## Setting the volume per atom of Sr3Ir2O7 (Ccce) by adjusting the strain along [100] under uniaxial stress

Target: a volume per atom of 13.183 Å³ for Sr3Ir2O7 (Ccce), within 0.007 Å³. The strain along [100] under uniaxial stress is varied in r2SCAN runs with the unnamed code. Calculations can be done at -2, -1, 0, +1 and +2 % and at no other settings.

The first run, at 0 %, gives 13.221 Å³. Because stretching a crystal usually gives it more volume, a value that is too high points to -2 % as the next setting. It gives 13.146 Å³. The linear estimate from the last two runs is about -1.0 %, so the next run is at -1 %, the nearest setting: 13.183 Å³. This is within tolerance of the target, so the search ends.